Finding the biaxial strain in the (111) plane at which Ru (fcc) reaches a target density

Target: a density of 12.03 g/cm³ for Ru (fcc), within 0.02 g/cm³. Setting to vary: biaxial strain in the (111) plane. Each value is calculated with GFN1-xTB in tblite. Runs are possible only at -1, -0.5, 0, +0.5 and +1 %.

The search begins at -1 %, where the value is 12.13 g/cm³. The current result is too high. We know that stretching a crystal usually lowers its density. So we move to -0.5 %. The result there is 12.03 g/cm³. The result lies within the tolerance, so the search is over.